One candidate at a time, rSCAN calculations in VASP 6.6.1 are used to find which of 11 crystals that contain silicon reaches an effective hole mass of 1.49 mₑ, to within 0.05 mₑ. Values of band gap for the candidates are known from earlier calculations and are given in the following table.

| candidate | band gap (eV) |
|---|---|
| TiSi2GeO8 (Immm) | 2.1 |
| Si3Ge3N8 (R-3m) | 3.1 |
| TiSiC2 (R3m) | 1.5 |
| Ti4PdPt3Si4 (P-43m) | 1.0 |
| Ti3Si5C8 (P-4) | 1.3 |
| TiSi2GeO8 (P3m1) | 4.9 |
| Si3Ge7 (R3m) | 0.7 |
| Ti4PdPt3SiSn3 (R3m) | 0.9 |
| Sc2Si2O7 (Fd-3m) | 4.3 |
| V2Si2O7 (Fd-3m) | 1.5 |
| Hf3Si5C8 (P-4) | 0.8 |

Among crystals that contain silicon, earlier results indicate that a larger band gap mostly goes with a larger effective hole mass. The choice of candidates was guided by this.

For Ti4PdPt3SiSn3, taken first, the effective hole mass is found to be 0.74 mₑ. This is too low, so a crystal with a larger band gap is taken next: TiSi2GeO8 (Immm), with 2.1 eV. It gives 1.47 mₑ. This crystal is the one sought, and the search ends here.